### W2Si3Ge (Cm): volume per atom against biaxial strain in the (001) plane

Target: volume per atom of W2Si3Ge (Cm) equal to 13.862 Å³ ± 0.040 Å³, varying the biaxial strain in the (001) plane. Method: PBE, run in GPAW 26.7.0. The set of permitted settings is restricted to -3.6, -2.4, -1.2 and 0 %.

Run 1: at 0 %, result 14.129 Å³. Present result: too high. Relevant relation: stretching a crystal usually gives it more volume. Next setting: -2.4 %. Result at -2.4 %: 13.631 Å³.

A straight line through the two most recent runs puts the target at roughly -1.3 %. The next run uses -1.2 %, the closest possible setting, and yields 13.875 Å³. The deviation from 13.862 Å³ is within the tolerance. The search is complete after three runs.

The following table lists each run described above, in the order performed.

| strain (%) | volume per atom (Å³) |
|---|---|
| 0 | 14.129 |
| -2.4 | 13.631 |
| -1.2 | 13.875 |